I search for the biaxial strain in the (0001) plane at which the density of NaLiS2 (P3m1) comes to 2.030 g/cm³, accepting a deviation of 0.005 g/cm³. Each run is a PET-OMat-S calculation in UPET. I can only carry out calculations at -1.5, -0.75, 0, +0.75 and +1.5 % and at no other setting.

A first run at 0 % yields 1.981 g/cm³. The result is too low. I know that stretching a crystal usually lowers its density, so the next setting is -0.75 %. It gives 2.006 g/cm³. From the last two points, a straight line gives roughly -1.47 %. The closest setting I can use is -1.5 %, and it gives 2.033 g/cm³. That is close enough to the target of 2.030 g/cm³, and I stop.